r2SCAN+D3(BJ) calculations in VASP are used to find the strain along [001] under uniaxial stress at which the density of WSeS (Pm) equals 8.400 g/cm³ to within 0.009 g/cm³. Runs are available at 0, +0.75, +1.5 and +2.25 % and at no other settings.

The search opens with a run at 0 %, which gives 8.469 g/cm³.

The value obtained so far is too high. Since stretching a crystal usually lowers its density, the next run uses +0.75 %, which gives 8.404 g/cm³. That is within the tolerance, and the search stops here, after two runs in total.